The target is a substitution energy of 1.261 eV, within 0.100 eV. The candidates are 12 point defects in crystals that contain nickel. Each run uses LDA in VASP on one candidate.

Previous calculations provide the change in volume per atom of all candidates. The table below lists them.

| candidate | crystal structure | defect | change in volume (%) |
|---|---|---|---|
| Co3Ni2Si10 | C2/m | Cu-doped, cell of 30 atoms | 0.748 |
| Y2Ni2SiTe | R3m | Hf-doped, cell of 24 atoms | −1.342 |
| AlNi | CsCl type | In-doped, cell of 32 atoms | 1.830 |
| NiPdSi | P-62m | Sn-doped, cell of 27 atoms | 2.772 |
| TiNiCu | I4mm | Fe-doped, cell of 27 atoms | −0.001 |
| CoNi3Si8 | C2/m | Zn-doped, cell of 36 atoms | 2.378 |
| NiPtSi2 | Pmn2_1 | Zn-doped, cell of 32 atoms | 1.584 |
| NiSi2 | fluorite | Au-doped, cell of 24 atoms | 4.770 |
| Co3NiSi8 | Pm-3m | Sb-doped, cell of 24 atoms | 3.370 |
| HfNiSn | half-Heusler | In-doped, cell of 24 atoms | 0.316 |
| NiSnSb2 | R3m | In-doped, cell of 28 atoms | −0.325 |
| Al4Ni2AgRu | P4/mmm | Cu-doped, cell of 32 atoms | −1.377 |

Among point defects in crystals that contain nickel, a larger change in volume per atom mostly goes with a higher substitution energy. The search uses this to pick candidates.

The first candidate is Hf-doped Y2Ni2SiTe. Its substitution energy comes out as 0.537 eV.

The result is too low. So the search turns to a larger change in volume per atom. The choice is In-doped NiSnSb2, at −0.325 %. Its result is −1.126 eV.

The result for In-doped NiSnSb2 moved away from the target, against the rule of thumb. So the change in volume per atom is not all that counts. The search goes on. As the last result is too low, Sb-doped Co3NiSi8, with a larger change in volume per atom (3.370 %), was calculated next and gave 1.804 eV.

A linear estimate gives about 2.685 % for the change in volume per atom. Among the remaining crystals, Sn-doped NiPdSi at 2.772 % is nearest. It gives 1.166 eV.

This value is close enough to the target. No further crystal is checked.